**Screening crystals of two elements for a target estimated Vickers hardness**

The search covers 15 crystals of two elements and looks for an estimated Vickers hardness of 7.8 GPa within 0.6 GPa. Each candidate is calculated in turn with PET-OMAD-S in UPET.

Earlier calculations give the bulk modulus of each candidate:

| candidate | structure | bulk modulus (GPa) |
|---|---|---|
| Si7C | Pm | 101.7 |
| InP | zinc blende | 63.4 |
| GaSb | R-3m | 46.3 |
| Si13Ge | R3 | 86.3 |
| Si5Sn | Imm2 | 75.9 |
| Sn3N4 | P6_3 | 109.7 |
| Si7Ge5 | P3m1 | 78.1 |
| AlN | R3m | 194.7 |
| InSb | wurtzite | 45.3 |
| AlN | P4_2/mnm | 182.9 |
| Si9Sn | Imm2 | 80.6 |
| Si7C3 | R3m | 123.6 |
| BP | zinc blende | 159.5 |
| Si7Ge | P-4m2 | 85.1 |
| Si7Sn3 | I-4m2 | 69.3 |

For crystals of two elements, the estimated Vickers hardness is mostly higher where the bulk modulus is higher, according to earlier results. The next candidate is chosen on this basis. Starting with Si5Sn, the result is 6.0 GPa. Next, with a higher bulk modulus: Si13Ge (86.3 GPa), giving 7.5 GPa. With this crystal the target 7.8 GPa is met, and the search ends after two runs.